Question: which of 12 crystals of space group C2 reaches a band gap of 1.55 eV, within 0.10 eV? I compute candidates one by one using PBEsol in Quantum ESPRESSO.

Earlier calculations give the formation energy of each candidate:

<table>
<tr><th>candidate</th><th>formation energy (eV/atom)</th></tr>
<tr><td>MgZn2O3</td><td>−1.865</td></tr>
<tr><td>Cd4P6ICl</td><td>−0.325</td></tr>
<tr><td>Cd6TeSe3S2</td><td>−0.539</td></tr>
<tr><td>VZnAs</td><td>−0.102</td></tr>
<tr><td>GeSnO4</td><td>−1.489</td></tr>
<tr><td>Zr3Si3N8</td><td>−1.281</td></tr>
<tr><td>Ti2CO6</td><td>−2.384</td></tr>
<tr><td>TaNbP2</td><td>−1.071</td></tr>
<tr><td>ScIn3Si4O14</td><td>−2.574</td></tr>
<tr><td>Sc2GaInSi4O14</td><td>−2.810</td></tr>
<tr><td>HfCoNiSi2</td><td>−0.809</td></tr>
<tr><td>Al2GaIn5Se8</td><td>−0.518</td></tr>
</table>

Among crystals of space group C2, a higher formation energy has mostly gone with a smaller band gap in earlier results. This guides which candidate I try next.

The search begins with Cd6TeSe3S2, with a band gap of 0.51 eV.

Below the target, so the next candidate should have a lower formation energy. Zr3Si3N8, at −1.281 eV/atom, gives 1.52 eV.

The result is close enough to 1.55 eV. I take this crystal as the answer.